## Crystals of space group P-6 that contain nitrogen: which one has the wanted lattice parameter a

The target is a lattice parameter a of 8.215 Å, with a tolerance of 0.020 Å. There are 12 crystals of space group P-6 that contain nitrogen to choose from. Each lattice parameter a comes from a PBE calculation in the unnamed plane-wave code. Each candidate has a known mean atomic mass. These values are listed here.

```
candidate      mean atomic mass (u)
V3In3N8                       43.52
Ge3Sn3N8                      49.01
Hf3Ge3N8                      61.82
Ba3SrH6Se12N2                 61.72
BaSr3H6Se12N2                 57.58
Ti3Si3N8                      24.28
V3Ga3N8                       33.86
Zr3Sn3N8                      52.99
Sr6AlGaN6                     50.46
Hf3Si3N8                      52.27
Sc3V3N8                       28.55
V3Al3N8                       24.70
```

Earlier results for crystals of space group P-6 that contain nitrogen show a trend. Those with a higher mean atomic mass mostly have a larger lattice parameter a. This trend guides the choice of candidates.

First, Hf3Si3N8 is calculated. It gives 8.370 Å. The value is too high. The next crystal, Ge3Sn3N8, has a lower mean atomic mass of 49.01 u. The result is 8.515 Å. Ge3Sn3N8 did not follow the tendency. Its result is further from the target. The mean atomic mass is not the whole story, and the search goes on. With the last result too high, V3Ga3N8 is chosen next for its lower mean atomic mass of 33.86 u. Its calculation gives 8.221 Å. This crystal reaches 8.215 Å within the tolerance. The search stops here.